Among 12 crystals that contain silver, the search looks for one with an elastic constant C12 of 127 GPa (within 6 GPa). Each candidate is calculated separately with PBEsol in GPAW 26.7.0. Previous calculations provide the formation energy of each candidate. They are summarised in the table below.

<table>
<tr><th>candidate</th><th>structure</th><th>formation energy (eV/atom)</th></tr>
<tr><td>LiGaAg2</td><td>Heusler</td><td>-0.25</td></tr>
<tr><td>AgMo3</td><td>Cu3Au type</td><td>0.37</td></tr>
<tr><td>AgI</td><td>rock salt</td><td>-0.30</td></tr>
<tr><td>AgPd2Bi</td><td>Heusler</td><td>-0.20</td></tr>
<tr><td>TiAlAgIr</td><td>F-43m</td><td>-0.50</td></tr>
<tr><td>NaAgF2</td><td>R-3m</td><td>-1.76</td></tr>
<tr><td>AgCl</td><td>wurtzite</td><td>-0.40</td></tr>
<tr><td>KAgCl2</td><td>P-3m1</td><td>-1.16</td></tr>
<tr><td>LiAlAg2</td><td>Heusler</td><td>-0.26</td></tr>
<tr><td>GaAgTe2</td><td>I-42d</td><td>-0.24</td></tr>
<tr><td>AgRu3</td><td>P4/mmm</td><td>0.36</td></tr>
<tr><td>LiInAg2</td><td>Heusler</td><td>-0.24</td></tr>
</table>

The choice of candidates is guided by earlier results for crystals that contain silver. In these, a higher formation energy has mostly come with a higher elastic constant C12.

First, LiInAg2 is calculated. Its elastic constant C12 is 73 GPa.

Too low, so the next choice is AgRu3, whose formation energy is higher (0.36 eV/atom). The result is 129 GPa.

It matches the target of 127 GPa, so the search ends here.